Minimum direct gap of CdS (zinc blende) as a function of pressure

For CdS (zinc blende), the question is which pressure gives a minimum direct gap of 1.12 eV within 0.01 eV. Each run is a PBEsol calculation in VASP 6.6.1. The entries for this crystal cover 0, 2, 4 and 6 GPa and no other settings.

The search begins at 0 GPa with a result of 1.01 eV.

Because the first run, at the end of the range, gave too low a value, all remaining candidates lie on one side. The next is 4 GPa, with a result of 1.12 eV. This satisfies the tolerance. No more settings are tried.